Target mean nearest-neighbour distance for RuSn2 (I4/mcm): search over pressure

The pressure is sought at which RuSn2 (I4/mcm) has a mean nearest-neighbour distance of 2.68 Å, to within 0.01 Å. The mean nearest-neighbour distance is calculated with PBEsol using VASP 6.6.1. Runs can be performed at 0, 5, 10, 15 and 20 GPa, and at no other setting.

A first calculation at 10 GPa gives 2.72 Å.

It is known that pressure usually brings the atoms closer together. As the value was too high, the search moved to 20 GPa, and the result was 2.68 Å.

The result agrees with the target of 2.68 Å within the tolerance, so no further runs were made.